At which share of Ba replaced by Sr does the density of states near the Fermi level of RbKBa6 (P-6m2) come to 1.143 states/eV per atom, within a tolerance of 0.020 states/eV per atom? Calculations with r2SCAN, carried out in the unnamed plane-wave code, are used to answer this. Runs were possible at 0, 16.7, 50, 83.3 and 100 % only, and the discussion below is confined to these settings.

The first calculation, at 0 %, gives 1.532 states/eV per atom.

With the initial run placed at the end of the range and its result lying above the target, every remaining candidate setting lies on a single side. Of these, 50 % is taken next, and it gives 1.354 states/eV per atom.

Proceeding in the same direction, as the last step was insufficient, the next run at 83.3 % yields 1.215 states/eV per atom.

The last step moved the value in the right direction but not far enough. The next calculation is therefore made further on, at 100 %, and gives 1.134 states/eV per atom.

This is sufficiently close to the target value of 1.143 states/eV per atom, and the search ends here.

By interpolation between the results, the setting for exactly 1.143 states/eV per atom is estimated at about 98.1 %.